**Tuning the density of states near the Fermi level of Cu3Ag3Sn2 (Pmm2) by share of Cu replaced by Pd**

I sought the share of Cu replaced by Pd at which the density of states near the Fermi level of Cu3Ag3Sn2 (Pmm2) comes to 0.322 states/eV per atom with a tolerance of 0.005 states/eV per atom, running r2SCAN calculations in VASP 6.6.1 at several settings. Calculations are available only at the following settings: 0, 33.3, 50, 83.3 and 100 %.

I started the search at 83.3 %, where the value comes out as 0.350 states/eV per atom. The value is above the target, and a single run does not show which way to go. A second calculation at 50 % gives 0.323 states/eV per atom. This lies within the tolerance of the target, so I end the search here, after two runs.